A search among crystals that contain arsenic for a given band gap

Which of 10 crystals that contain arsenic has a band gap of 1.364 eV, within 0.080 eV? The band gap is calculated for one candidate at a time, with LAK in VASP. Relaxation of the structures was done earlier, with PBEsol.

For each candidate, the known mean atomic mass is shown in the table.

| candidate | structure | mean atomic mass (u) |
|---|---|---|
| VZn2AsO7 | C2/m | 33.5 |
| GeSnAs2 | I-42d | 85.3 |
| Al2SbAs | P-4m2 | 62.7 |
| CrW2As2C | Amm2 | 96.9 |
| YAs3O8 | Cm | 36.8 |
| RbMg4ScAs4 | P2/m | 52.7 |
| Al5As2P3 | R3m | 37.8 |
| CaMnFeAs2 | I-4m2 | 60.1 |
| Ba3Pd6SbAs2P3 | Cm | 94.3 |
| AlGaInAs3 | Pc | 72.7 |

Among crystals that contain arsenic, a higher mean atomic mass mostly goes with a smaller band gap. This follows from earlier results and guides the search.

For VZn2AsO7, the first candidate, the calculated band gap is 2.891 eV. This is too high, so the next candidate has a higher mean atomic mass: AlGaInAs3, with 72.7 u. It gives 1.440 eV. This is the crystal we were looking for. No more candidates are needed.